**Searching crystals that contain selenium for a target mean nearest-neighbour distance**

We want a crystal with a mean nearest-neighbour distance of 2.823 Å, give or take 0.020 Å, from a set of 10 crystals that contain selenium. Each candidate gets its own PBE calculation in GPAW. The mean atomic mass of each candidate is known in advance and listed here.

| candidate | structure | mean atomic mass (u) |
|---|---|---|
| AlGaIn2Se6 | R3 | 80.02 |
| Sc2BeP2Se | P-6m2 | 39.97 |
| CrCuSe2 | R-3m | 68.37 |
| Al2Se3 | R-3c | 58.18 |
| SnPb2Se3 | P-3m1 | 128.34 |
| Ag3AsSe4 | I-42m | 89.30 |
| MnZnSe2 | R3m | 69.56 |
| LiAlSe2 | R3m | 47.97 |
| BeCd2Te2Se | I-4m2 | 94.67 |
| CoCuSe2 | P3m1 | 70.11 |

The choice is guided by earlier results for crystals that contain selenium. There, crystals with a higher mean atomic mass mostly had a larger mean nearest-neighbour distance.

For Ag3AsSe4, the first candidate, the calculation gives 2.510 Å.

Since the result is too low, we turn to SnPb2Se3, which has a higher mean atomic mass (128.34 u). It gives 3.067 Å.

The last result sits above the target. Next comes BeCd2Te2Se, with its lower mean atomic mass of 94.67 u, and it gives 2.596 Å.

The search stops here without a match. Going by the results so far and the rule behind the search, the crystal we want should have a mean atomic mass between 94.67 u and 128.34 u, but none of the untried candidates falls in that range. The closest result was for BeCd2Te2Se, at 2.596 Å.